Finding the biaxial strain in the (100) plane at which AuPdSn6Bi2 (P2) reaches a target strain normal to the plane

The question addressed here is which biaxial strain in the (100) plane brings the strain normal to the plane of AuPdSn6Bi2 (P2) to −2.694 %, to within 0.300 %, and it is answered by a series of PET-MAD-S 1.6 calculations with UPET. Within the present set of calculations, the setting can take only the values -2.4, -1.2, +1.2 and +2.4 %, and values in between are not accessible.

We begin at +1.2 %, where the calculation yields −1.527 %. As the current result is too high and a crystal that is stretched in a plane usually gets thinner across it, the search continues on the side this indicates, with +2.4 %. That run gives −2.874 %. The target of −2.694 % is thus met within the tolerance, which concludes the search.